At which pressure does the volume per atom of MgGe2PbN4 (Cm) come to 13.09 Å³, within 0.06 Å³? This is determined by calculations with PBE in VASP 6.6.1. Runs can only be made at the following settings: 0, 2.5, 5, 7.5 and 10 GPa.

The first run, at 0 GPa, gives 14.37 Å³. The result so far is too high, and pressure lowers the volume per atom. On that basis the search continues with 2.5 GPa, which returns 13.98 Å³. The last two runs, joined by a straight line, point to roughly 8.2 GPa. Run at 7.5 GPa: 13.34 Å³. A straight line through the last two runs reaches the target at about 9.5 GPa. The nearest available setting, 10 GPa, gives 13.07 Å³. This agrees with the target within tolerance, which ends the search.